**Screening crystals that contain calcium for a chosen value of the elastic constant C44**

Which of 9 crystals that contain calcium has an elastic constant C44 of 57.86 GPa, to within 2.00 GPa? We calculate the elastic constant C44 with PBEsol in the unnamed plane-wave code, one candidate at a time.

Earlier calculations give the following values of mean nearest-neighbour distance for the candidates.

```
candidate,mean nearest-neighbour distance (Å)
Ca2LiReO6 (Fm-3m),2.039
SrCaSb (I4/mmm),3.308
SrCaSn2O6 (P4/mmm),2.182
Ca4Bi2O (I4/mmm),2.684
Ca2GaOsO6 (Fm-3m),2.084
CaCoNiSi2 (I-4m2),2.417
Sr4CaO5 (I4/m),2.475
Ca2AsH (P4/mmm),2.522
Ca3NbO4 (Pm-3m),2.313
```

The choice is guided by what earlier results show for crystals that contain calcium, namely that a larger mean nearest-neighbour distance mostly comes with a lower elastic constant C44. For the first candidate, Ca3NbO4, the calculation gives 75.62 GPa. The value exceeds the target, so we turn to a crystal with a larger mean nearest-neighbour distance. For Ca2AsH, at 2.522 Å, the result is 21.35 GPa. The linear estimate from the last two results places the target near a mean nearest-neighbour distance of 2.381 Å. The closest remaining candidate is CaCoNiSi2, at 2.417 Å, which yields 86.35 GPa. A straight line through the last two results puts the target at a mean nearest-neighbour distance of about 2.463 Å. Of the candidates left, Sr4CaO5 comes nearest (2.475 Å), and it gives 57.45 GPa. The search is therefore over: this crystal meets the requirement.